**Screening crystals of space group Cmmm for a target longitudinal speed of sound**

The task is to find which of 16 crystals of space group Cmmm has a longitudinal speed of sound of 6.7 km/s, within 0.2 km/s. The longitudinal speed of sound is calculated for one candidate at a time with PBE in CP2K.

Earlier calculations provide the volume per atom for the candidates as follows.

```
candidate   volume per atom (Å³)
HfGeO4                      11.2
BaCa2Ti3O9                  12.2
WMo                         16.0
ReW                         15.5
TaMo                        16.8
Hf2AlGa                     18.7
HfSiO4                      10.3
SiGeO4                       8.9
HfNbO4                      12.3
WSiGe                       14.6
SnSiO4                      10.3
TiGeO4                      10.3
TaW                         16.9
LuTaO4                      13.0
YTaO4                       13.4
W2MoO9                      15.2
```

The choice of candidate follows a trend from earlier results for crystals of space group Cmmm: where the volume per atom is larger, the longitudinal speed of sound is mostly lower. The first run, for TaMo, yields a longitudinal speed of sound of 4.9 km/s. To raise the result, the search moves to a smaller volume per atom, choosing YTaO4 (13.4 Å³). Its result is 6.2 km/s. A straight line through the last two results puts the target at a volume per atom of about 12.1 Å³. Of the remaining candidates, BaCa2Ti3O9 comes nearest, at 12.2 Å³, and gives 7.8 km/s. The linear estimate from the last two results is a volume per atom of about 13.0 Å³. The closest remaining candidate is LuTaO4, with 13.0 Å³. It gives 5.8 km/s. Drawing a straight line through the last two results places the target near a volume per atom of 12.6 Å³. Next is HfNbO4 (12.3 Å³), which gives 6.8 km/s. With this value inside the tolerance, the crystal is the one sought, and the workflow finishes after five runs.